The target is a volume per atom of 8.56 Å³ for Si3GeO8 (Immm), with a tolerance of 0.01 Å³. We vary the pressure and compute each setting with rigid-ion Morse in LAMMPS. The setup permits runs at 0, 2, 4, 6 and 8 GPa. No intermediate or further settings enter the calculation.

The first run, at 0 GPa, gives 8.62 Å³.

The current value is too high. Since pressure lowers the volume per atom, the search moves to 2 GPa, which gives 8.56 Å³. This is close enough to the target of 8.56 Å³, and the protocol ends after two runs.